**Finding the biaxial strain in the (10-10) plane that gives Zr (hcp) the wanted volume per atom**

Goal: find the biaxial strain in the (10-10) plane that brings the volume per atom of Zr (hcp) to 24.20 Å³ within 0.04 Å³, using MACE-MPA-0 calculations in MACE 0.3.16. Runs are available only at 0, +1, +2 and +3 %.

Starting point: 0 %, with a result of 23.47 Å³. Status: the value is too low. From physics, stretching a crystal usually gives it more volume. I therefore ran +1 % next, which returned 23.70 Å³.

A straight line through the last two runs reaches the target at about +3.2 %. The nearest available setting is +3 %, which gives 24.17 Å³. The run at +3 % gives 24.17 Å³ and meets the target. In total I needed three runs.